The aim is to find, among 15 crystals that contain oxygen, one with a mean nearest-neighbour distance of 1.99 Å (tolerance 0.01 Å). Each candidate is calculated in turn with rigid-ion Morse in LAMMPS. The mean atomic mass is already known for all candidates:

\begin{tabular}{lrr}
\hline
candidate & structure & mean atomic mass (u) \\
\hline
MgZnO2 & Pc & 30 \\
BaCaSn2O6 & P4mm & 51 \\
Li4SiGeO6 & Cm & 19 \\
Li6ZnO4 & P4\_2/nmc & 16 \\
TiSiSn2O8 & Cmm2 & 37 \\
CoNi5O6 & P-3m1 & 37 \\
MgCo4O5 & R3m & 34 \\
Al2O3 & P-4m2 & 20 \\
ZnSiO3 & Imm2 & 28 \\
Si2GeSnO8 & Cmmm & 31 \\
TiSi2GeO8 & Pm & 25 \\
MgZn2O3 & Cc & 34 \\
MgSnO3 & R-3 & 38 \\
CaZn2O3 & I4/mmm & 36 \\
GeO2 & P6\_222 & 35 \\
\hline
\end{tabular}

The choice is guided by earlier results for crystals that contain oxygen: where the mean atomic mass is higher, the mean nearest-neighbour distance is mostly larger.

We start with MgZnO2, which gives 1.97 Å. Since the value is too low, we pick MgCo4O5 with its higher mean atomic mass (34 u) and obtain 1.98 Å. That is within tolerance. This crystal is the one looked for, and the search ends.